### Worked example: the share of Co replaced by Ir at which AlCo (CsCl type) reaches a given lattice parameter a

The task is to find the share of Co replaced by Ir at which AlCo (CsCl type) has a lattice parameter a of 2.8837 Å, within 0.0100 Å. Each trial is a MACE-MPA-0 calculation in MACE. We are restricted to the settings 0, 33.3, 66.7 and 100 %, since runs are possible at these and at no others.

We begin at 33.3 % and obtain 2.9181 Å. Since the result is too high and its trend is not yet known, a second calculation is carried out at 66.7 %, giving 2.9737 Å. A straight line through the last two runs reaches the target at about 13 %. The nearest available setting is 0 %, which gives 2.8504 Å. No available setting meets the tolerance. The target, 2.8837 Å, falls between the results at the neighbouring settings 0 % and 33.3 %, and the nearer of them is 0 %, giving 2.8504 Å. Interpolating linearly between the two, we would reach the target at roughly 16 %.